Search over 11 crystals of space group R3m for a volume per atom of 25.888 Å³, within 0.800 Å³. One MACE-MPA-0+D3(BJ) calculation per candidate, run in MACE.

Already available for all candidates is the mean atomic mass:

```
candidate	mean atomic mass (u)
GaInAs2	84
ZnSnO3	46
ScZnInO4	41
Al5SbAs4	56
KGdTeSe	101
CuSiAsS	50
SiPbAsP	85
ZnBe3Se3S	45
MgAlInO4	33
Ga2In2Sb3As	101
Bi3Sb5	154
```

The choice of candidates follows a trend seen earlier for crystals of space group R3m. Those with a higher mean atomic mass mostly have a larger volume per atom.

The first candidate is MgAlInO4. Its volume per atom comes out as 11.311 Å³. The result is too low. Moving to a higher mean atomic mass, KGdTeSe at 101 u gives 31.765 Å³. A straight line through the last two results puts the target at a mean atomic mass of about 81 u. Nearest remaining: GaInAs2 (84 u), which gives 25.858 Å³. This crystal is the one that was looked for, and the search ends.